For Ga2In2SeS3 (P3m1), I searched for the biaxial strain in the (0001) plane that sets its minimum direct gap to 0.86 eV, within 0.01 eV, using revPBE+D3(BJ) in GPAW. I used crystal structures that had already been relaxed with PBE+D3(BJ). The settings available to me were limited to 0, +0.5, +1 and +1.5 %.

I began with +1.5 %, which gives 0.67 eV. Because I had started at an extreme setting and fallen short, there was only one direction left to go. I moved to +1 % and obtained 0.76 eV.

Fitting a straight line to the last two runs points to about +0.44 %. The nearest setting, +0.5 %, gives 0.86 eV. This falls within the tolerance, and I stopped there.

The following table collects each of the runs mentioned so far, from first to last.

```
strain (%)  minimum direct gap (eV)
1.5                            0.67
1                              0.76
0.5                            0.86
```